The aim of this search is to find which of 16 gallium-doped crystals has a substitution energy of 2.936 eV, within 0.100 eV. The substitution energy is calculated with PBEsol in VASP for one candidate at a time.

The following table collects the change in volume per atom of every candidate, taken from earlier calculations.

```
candidate    crystal structure                                                              defect  change in volume (%)
BaAl2Sb2O7                 R32                                          Ga-doped, cell of 48 atoms                 0.579
Sc3Ta3Al2N2               Amm2                                          Ga-doped, cell of 30 atoms                −0.407
Si5Ge                     C2/m                                          Ga-doped, cell of 36 atoms                −0.063
Hf2SnC                P6_3/mmc                                          Ga-doped, cell of 32 atoms                −0.766
Si9Ge                      R3m                                          Ga-doped, cell of 40 atoms                 0.302
CdSiTeC                   P3m1                                          Ga-doped, cell of 36 atoms                 0.168
AlInO3                     R3c                                          Ga-doped, cell of 40 atoms                 1.101
CaAl9CoAu                P-6m2                                          Ga-doped, cell of 24 atoms                −0.188
Al3Co               Cu3Au type                                          Ga-doped, cell of 32 atoms                −0.048
Si5PbC6                     Cm                                          Ga-doped, cell of 24 atoms                 1.252
Al4As3P                    R3m  Ga-doped, +3% biaxial strain in the (0001) plane, cell of 32 atoms                −0.018
YSc2N3                    Immm                                          Ga-doped, cell of 30 atoms                −0.564
SiGeO4                     I-4                                          Ga-doped, cell of 30 atoms                 2.261
Al4CuIr                   I422                                          Ga-doped, cell of 24 atoms                 0.057
Co9S8                    Fm-3m                                          Ga-doped, cell of 34 atoms                 4.343
V3Al3N8                     R3                                          Ga-doped, cell of 28 atoms                 0.619
```

Among gallium-doped crystals, earlier results show that those with a larger change in volume per atom mostly also have a higher substitution energy. This trend guided the choice of candidates. The search begins with Ga-doped V3Al3N8, for which the calculation gives 1.837 eV. The value falls short of the target, and the search therefore moves to a larger change in volume per atom. For Ga-doped AlInO3, with a change in volume per atom of 1.101 %, the result is 2.970 eV. With this result the search is complete: this crystal is the one that was looked for, and it took two runs to find it.